The task is to find, among 11 crystals that contain titanium, one whose volume per atom is 26.06 Å³, within 0.70 Å³. I calculate candidates one by one with PET-OMAD-S in UPET 0.3.1. The mean atomic mass is known for all candidates, as listed below.

```
candidate  structure  mean atomic mass (u)
Ti3Nb2N5        R-3m                 39.94
HfTi2WSi4         Pm                 71.30
TiCdSb2          R3m                100.95
Ti2Pd         I4/mmm                 67.38
TiZnSb2          R3m                 89.19
TiNbC2      I4_1/amd                 41.20
Ti2MoCN2      I4/mmm                 38.62
TiSiGeC         P3m1                 40.15
ZrTiTa2N4       Pmm2                 69.63
TiNbGe4         F222                 71.88
Ti2WSi5Ge         C2                 54.74
```

The choice follows a trend from earlier results for crystals that contain titanium: a higher mean atomic mass mostly comes with a larger volume per atom. For TiSiGeC, the first candidate, the volume per atom comes out at 15.78 Å³. Too low, so I move to a higher mean atomic mass. TiNbGe4 has 71.88 u and comes out at 15.69 Å³. The result for TiNbGe4 moves away from the target, against the rule of thumb, so the mean atomic mass is not all that counts. Since the result lies below the target, I pick TiCdSb2, whose mean atomic mass is higher at 100.95 u. It gives 26.04 Å³. This meets the target 26.06 Å³ within the tolerance, and the search ends with this crystal.